The aim is to find the share of Al replaced by Sc at which the maximum zone-centre vibration frequency of InAlN2 (P3m1) comes to 579.5 cm⁻¹, within 6.0 cm⁻¹, using PBEsol calculations in VASP. Calculations can be carried out only at the following settings: 0, 33.3, 66.7 and 100 %.

The first run, at 33.3 %, gives 682.6 cm⁻¹. This is too high, and one run does not show which way to go, so a second run is made at 0 %. It gives 706.7 cm⁻¹. Wrong direction. At 100 %, on the other side, the result is 577.2 cm⁻¹. Here the result falls within the tolerance, which concludes the search. By interpolation, the setting for exactly 579.5 cm⁻¹ is about 98.5 %.